**Dependence of the maximum zone-centre phonon frequency without LO shift of Al2SeS (single layer) on the biaxial strain in its plane**

This section determines the biaxial strain in its plane that brings the maximum zone-centre phonon frequency without LO shift of Al2SeS (single layer) to 476 cm⁻¹, to within 1 cm⁻¹, using LDA as implemented in CP2K 2026.2. Calculations are available only at the settings 0, +1, +2 and +3 %.

At +3 %, the first calculation yields 468 cm⁻¹.

The result of the first run, made at an end of the range, is too low. Only settings on one side are left, and +1 % comes next, giving 479 cm⁻¹.

A straight line fitted to the previous two runs crosses the target at about +1.5 %. The next calculation uses the closest available setting, +2 %, and yields 474 cm⁻¹.

No available setting meets the tolerance. The settings +1 % and +2 % are neighbours, and the target of 476 cm⁻¹ lies between their results, but neither result is close enough. The closer of the two is +2 %, with 474 cm⁻¹. A straight line between the two results reaches the target at about +1.6 %.